Calculations with PBEsol in SIESTA are used to determine the pressure at which the mean nearest-neighbour distance of Al2Ru (I4/mmm) equals 2.5772 Å, within 0.0020 Å. Calculations are available only at the following settings: 0, 4, 8 and 12 GPa.

Run 1 is made at 0 GPa and gives 2.5928 Å. It is known that pressure usually brings the atoms closer together. As the value was too high, the search moved to 8 GPa, and the result was 2.5611 Å.

Linear estimation from the last two runs places the target near 3.9 GPa. The closest available setting, 4 GPa, gives 2.5762 Å. This meets the target within the tolerance. In total, three runs were needed.